## Which strain along [110] under uniaxial stress gives ReO3 (ReO3 type) the volume per atom I want

This page records a search for the strain along [110] under uniaxial stress that brings the volume per atom of ReO3 (ReO3 type) to 13.21 Å³ (tolerance 0.01 Å³), using PBEsol in Quantum ESPRESSO. Runs are possible at -2.25, -1.5, -0.75 and 0 % and at no other settings.

First run: -2.25 %, result 13.12 Å³. The result so far is too low. Since stretching a crystal usually gives it more volume, I moved to -0.75 %, which gives 13.18 Å³. The linear estimate from the last two points is about 0.00 %. I ran the closest available setting, 0 %, and got 13.21 Å³. This meets the target of 13.21 Å³ within the tolerance, and I stopped after three runs.